Target: a density of 3.28 g/cm³ for Al5AgS8 (F-43m), within 0.02 g/cm³. Variable: pressure. Method: PBE in GPAW 26.7.0. The available settings are limited to 0, 3, 6, 9 and 12 GPa.

First run, at 6 GPa: 3.34 g/cm³. The result so far is too high, and pressure raises the density. This points to 3 GPa, which gives 3.24 g/cm³. The search stops with no accepted setting. The results for 3 GPa and 6 GPa, which are neighbouring settings, enclose the target of 3.28 g/cm³, but both miss the tolerance. 3 GPa gives the nearest value, 3.24 g/cm³. A linear estimate places the target near 4.2 GPa.